For In12CuAg2Au (Pmm2), we are looking for the pressure that gives a lattice parameter c of 13.742 Å within 0.010 Å. Each run is an r2SCAN calculation in GPAW 26.7.0. We can carry out the calculations at 0, 0.5, 1 and 2 GPa, and at no other settings.

The first run, at 0 GPa, gives 13.962 Å. Our current value is too high, and pressure usually shortens the lattice parameters. That tells us which side to search, so the next setting was 0.5 GPa, giving 13.903 Å. From the last two points, a straight line hits the target at roughly 1.86 GPa. The closest setting on offer is 2 GPa, with a result of 13.739 Å. With that inside the tolerance, we can stop. The search used three runs altogether.